Using PET-OMat-S in UPET, we search for the shear strain between [001] and [010] that gives TaNbO5 (P2/m) a mean nearest-neighbour distance of 1.954 Å, within a tolerance of 0.001 Å. In this set of calculations, runs are possible at 0, +0.75, +1.5 and +2.25 % and nowhere in between.

Our first calculation is at 0 %, and it gives 1.973 Å.

We started at the edge of the range and landed too high. From here the search can only go one way, so we try +0.75 %. This gives 1.956 Å.

That step went the right way but not far enough, so we go further, to +2.25 %. It gives 1.952 Å.

A straight line through the last two runs reaches the target at about +1.50 %. The nearest available setting is +1.5 %, and it gives 1.954 Å.

This is within the tolerance, and no further runs are needed.